Which of 9 films that contain platinum has a maximum atomic spin moment of 3.5 μB, within 0.1 μB? To answer this, we calculated the maximum atomic spin moment of the candidates one at a time, with WC in SIESTA. We took the crystal structures as relaxed earlier with PBEsol. The density of states near the Fermi level of each candidate is known from earlier calculations and is listed in the table below.

```
candidate       crystal structure    film  DOS within 0.2 eV of the Fermi level (states/eV per atom)
CrPtTe2(11-20)              P-3m1   8.3 Å                                                       0.74
Fe2PdPt(110)                 Pmmm   4.3 Å                                                       0.84
Fe2CoPt(001)                 Cmcm   6.1 Å                                                       0.81
FePt(11-20)                  R-3m   8.1 Å                                                       0.88
Fe2Ni3Pt(110)              P4/mmm   5.4 Å                                                       1.21
Fe3Pt(111)             Cu3Au type  10.6 Å                                                       1.16
Fe2NiPt(110)                 Pmmm   8.5 Å                                                       0.84
NiPt2(0001)             CdI2 type   6.5 Å                                                       1.45
NiPt(110)                  P4/mmm   5.7 Å                                                       1.70
```

Earlier results for films that contain platinum show that those with a higher density of states near the Fermi level mostly have a smaller maximum atomic spin moment, and this was used to guide the choice of candidates.

For NiPt(110), the first candidate, the maximum atomic spin moment turned out to be 0.8 μB. This is too low, so we turned next to a crystal with a lower density of states near the Fermi level, namely Fe2CoPt(001), whose density of states near the Fermi level is 0.81 states/eV per atom. It gave 3.2 μB. The result was too low. We therefore chose a candidate with a lower density of states near the Fermi level, CrPtTe2(11-20) with 0.74 states/eV per atom, and obtained 3.5 μB. This is the crystal that was sought, so the search ended here after three runs.